For SiC (P6_3mc), the biaxial strain in the (0001) plane is adjusted until the band gap comes to 3.238 eV, within 0.030 eV. The band gap is calculated with GLLB-SC in GPAW. The input structures had been relaxed with PBEsol. Runs are available only at 0, +1.5, +3 and +4.5 %.

Starting at +1.5 %, the calculation gives 3.289 eV.

This is above the target. A second run at 0 % is needed to see the trend. It gives 3.372 eV.

The last two runs, joined by a straight line, point to about +2.4 %. The next run is at +3 %, the nearest setting. It gives 3.160 eV.

No available setting reaches 3.238 eV within the tolerance. The bracketing neighbours are +1.5 % and +3 %. The closest result is 3.289 eV, from +1.5 %. A straight line through both results crosses the target at roughly +2.1 %.

The table below lists all runs described above, in the order in which they were made.

```
strain (%),band gap (eV)
1.5,3.289
0,3.372
3,3.160
```